## Selecting from crystals of space group Fm-3m by their densities of states near the Fermi level

Among 13 crystals of space group Fm-3m, the task is to identify a crystal whose density of states near the Fermi level equals 0.33 states/eV per atom within 0.04 states/eV per atom. Each candidate in turn is calculated with PBEsol in VASP.

Earlier calculations provide the mean nearest-neighbour distance of each candidate, and the table below summarises them.

```
candidate	mean nearest-neighbour distance (Å)
Eu3Ga	3.2829
BaSrW2O6	2.1684
NaSr2NbS6	2.6112
CrHg6	3.0363
CsRb3	4.9058
Rb2HgMoF6	2.3375
Sr2TiReO6	2.1208
Li3WF6	2.1018
Li3Y	3.0871
NbHg6	3.0302
SrMn2PbO6	2.0610
CaLaNi2S6	2.4226
BaSrV2O6	2.0931
```

Earlier results for crystals of space group Fm-3m indicate that a larger mean nearest-neighbour distance mostly goes together with a higher density of states near the Fermi level. The choice of candidates was based on this.

As a starting point, Rb2HgMoF6 is calculated, giving a density of states near the Fermi level of 0.76 states/eV per atom.

The value exceeds the target, and the search therefore moves to a smaller mean nearest-neighbour distance. For BaSrV2O6, with a mean nearest-neighbour distance of 2.0931 Å, the result is 0.33 states/eV per atom.

This crystal is therefore the one that was sought, found after two runs.